Which biaxial strain in the (10-10) plane gives AlNiCu (P3m1) the wanted Fermi velocity

For AlNiCu (P3m1), the biaxial strain in the (10-10) plane giving a Fermi velocity of 5.08 ×10⁵ m/s within 0.01 ×10⁵ m/s is sought by calculation (PBEsol, GPAW). Available settings for the runs: 0, +1.2, +2.4 and +3.6 %. No other values can be run.

Starting at 0 %, the result is 5.21 ×10⁵ m/s.

The starting setting was the end of the available range, and its value was too high. The search can move in one direction only. Next: +2.4 %, giving 5.08 ×10⁵ m/s.

The target was 5.08 ×10⁵ m/s, and this result is within tolerance. Done.